Target: an effective electron mass of 0.398 mₑ, within 0.080 mₑ, among 8 crystals that contain tantalum. Calculations run one candidate at a time, with LAK in VASP. These calculations use structures previously relaxed with PBE. Band gap of each candidate, from earlier calculations:

```
candidate   structure  band gap (eV)
TaPb2BiS6        C2/m           0.92
ScTiTaO6       P4_2nm           2.85
NaLiTaNbS6         R3           1.25
ScTaSn2O6        Pmm2           2.12
Sc2TaNbO8          C2           3.86
Na2TaNbS6          R3           1.29
TaPb2SbS6        C2/m           0.67
LuScTa2O8        Imm2           3.80
```

Earlier results for crystals that contain tantalum show that those with a larger band gap mostly have a larger effective electron mass. This guides the choice.

A first calculation for Sc2TaNbO8 gives 2.278 mₑ.

That is too high, so the next candidate should have a smaller band gap: NaLiTaNbS6, with 1.25 eV, which gives 0.661 mₑ.

Following a straight line through the last two results, a band gap of about 0.83 eV should fit. TaPb2BiS6, with 0.92 eV, is the nearest remaining and gives 0.332 mₑ.

Found after three runs: this crystal is within the tolerance of the target value.